## Solution: choosing among crystals that contain titanium by formation energy

Using SevenNet-l3i5 in SevenNet, we calculate the formation energy of 11 crystals that contain titanium one by one until we find a formation energy of -1.813 eV/atom within 0.090 eV/atom.

From earlier calculations we have the following values of mean nearest-neighbour distance for the candidates.

\begin{tabular}{lrr}
\hline
candidate & structure & mean nearest-neighbour distance (Å) \\
\hline
Ti4V2MoN7 & R3m & 2.08 \\
BaSrTi2Se6 & P4/mmm & 2.73 \\
TiCoIr & Imma & 2.54 \\
TiV3CoPd3Si4 & Pm & 2.41 \\
TiIn3N4 & Pm-3m & 2.30 \\
ZrTi2SnO8 & I-4 & 1.91 \\
CdTiO3 & Pnma & 2.04 \\
Zr2TiN3 & Immm & 2.22 \\
SrTi2PbO6 & Amm2 & 2.02 \\
TiPt3 & Cu3Au type & 2.79 \\
Ti2O & CdI2 type & 2.15 \\
\hline
\end{tabular}

Earlier results for crystals that contain titanium show that those with a larger mean nearest-neighbour distance mostly have a higher formation energy. We use this to decide which candidate to try next. For ZrTi2SnO8, the first crystal we calculate, the formation energy is -2.682 eV/atom. As the value falls short of the target, the next candidate is chosen with a larger mean nearest-neighbour distance. This is Zr2TiN3 (2.22 Å), which yields -1.681 eV/atom. From the last two results, a linear estimate gives a mean nearest-neighbour distance of about 2.18 Å. Among the crystals not yet calculated, Ti2O is closest with 2.15 Å. Its result is -1.837 eV/atom. The search ends here, since this is the crystal we wanted.